The search determines the biaxial strain in the (0001) plane at which the minimum direct gap of ScAlIn2O6 (R3) reaches 2.8 eV to within 0.1 eV, using vdW-DF2 calculations in SIESTA. Before these calculations, the structures were relaxed with PBEsol. The computed data cover only the settings -2.4, -1.2, 0, +1.2 and +2.4 %.

At -1.2 % the result is 3.2 eV. As the value is too high and the trend unknown, a second run at +1.2 % yields 3.0 eV.

A straight line through the last two runs reaches the target at about +3.6 %, and the nearest available setting, +2.4 %, gives 2.8 eV. This is within the tolerance of the target, and the search ends.

All runs are summarized below in the order in which they were carried out.

| strain (%) | minimum direct gap (eV) |
|---|---|
| -1.2 | 3.2 |
| 1.2 | 3.0 |
| 2.4 | 2.8 |